The question is which of 11 crystals that contain barium has a formation energy of -0.8711 eV/atom, within 0.0900 eV/atom. The formation energy is calculated with PBEsol in GPAW, one candidate at a time.

Values of the mean nearest-neighbour distance from earlier calculations are available for all candidates and are given in the table.

```
candidate            mean nearest-neighbour distance (Å)
Ba3Pb3P4S16 (C2/m)                                 2.270
Ba3Pb2 (P4_32_12)                                  3.373
BaSrTi2O6 (Fm-3m)                                  2.135
Ba2CuTeSe6 (I4/m)                                  2.695
Ba2HfPbO6 (P4/mmm)                                 2.265
BaSi (Cmcm)                                        2.920
BaBiO3 (Fm-3m)                                     2.326
BaCdF4 (R-3m)                                      2.381
Ba2SrTiMoO8 (R3m)                                  1.949
BaSrTiSnO6 (P4/mmm)                                2.144
Ba2CuWO6 (I4/mmm)                                  2.102
```

Earlier results for crystals that contain barium show that those with a larger mean nearest-neighbour distance mostly have a higher formation energy, and this trend guided the choice.

The initial candidate, BaBiO3, has a calculated formation energy of -1.8652 eV/atom. The result lies below the target, and the search moves to a larger mean nearest-neighbour distance. For Ba2CuTeSe6 (2.695 Å) the calculation yields -0.8277 eV/atom. Its result meets the target of -0.8711 eV/atom within the tolerance, which identifies it as the crystal sought.